### Screening of crystals of space group Pm-3m for a target refractive index

To identify a crystal with a refractive index of 1.54 (tolerance 0.02) among 10 crystals of space group Pm-3m, candidates were calculated sequentially with PBEsol in Quantum ESPRESSO. Values of band gap for each candidate, from earlier calculations, are listed below.

```
candidate  band gap (eV)
Na8SeS3             2.28
Sr3SbCl3            1.53
Li4I3Br             4.09
Sr3PbTe4            1.29
Cs3KF4              5.19
RbNa3Br4            3.66
Na3ClO              2.09
CsK3Cl4             4.59
Sr3AsCl3            1.49
K3AgBr4             1.34
```

Earlier results for crystals of space group Pm-3m show that those with a larger band gap mostly have a lower refractive index. This guides the choice of candidates.

Li4I3Br is calculated first and gives 2.03.

Too high. Moving to a larger band gap, the next run is Cs3KF4 (band gap 5.19 eV), with a result of 1.53.

This is the required crystal. The search is complete after two runs.